# Screening films with (110) faces that contain tin for a specified surface energy

The search covers 12 films with (110) faces that contain tin, of which one with a surface energy of 1.30 J/m², to within 0.04 J/m², is required. Each candidate is calculated individually with SevenNet-l3i5 in SevenNet. For each candidate, the mean nearest-neighbour distance has been determined in earlier calculations. These values are collected below.

| candidate | crystal structure | film | mean nearest-neighbour distance (Å) |
|---|---|---|---|
| HfSnS4(110) | I4_1/a | 8.8 Å | 2.471 |
| SiSn3(110) | I-42d | 5.6 Å | 2.870 |
| WSnO4(110) | I4_1md | 9.5 Å | 1.908 |
| Ni3Sn4(110) | C2/m | 3.9 Å | 2.556 |
| LiMgPtSn(110) | F-43m | 4.5 Å | 2.717 |
| TiCo2Sn(110) | Heusler | 8.5 Å | 2.533 |
| AuSn4(110) | Ccce | 8.7 Å | 2.852 |
| PtSn4(110) | Ccce | 11.2 Å | 2.746 |
| FeRu2Sn(110) | Heusler | 6.5 Å | 2.590 |
| ScAuSn(110) | half-Heusler | 6.9 Å | 2.782 |
| SnO2(110) | rutile | 10.2 Å | 2.053 |
| Sn7Se5S2(110) | C2/m | 8.1 Å | 2.720 |

The choice is guided by a trend in earlier results for films with (110) faces that contain tin: those with a larger mean nearest-neighbour distance mostly show a lower surface energy. The first calculation, for SnO2(110), gives a surface energy of 1.05 J/m². The result lies below the target. A candidate with a smaller mean nearest-neighbour distance is therefore selected, namely WSnO4(110), at 1.908 Å, and its calculation yields 1.32 J/m². With this value, the crystal meets the target of 1.30 J/m² and the search is complete after two runs.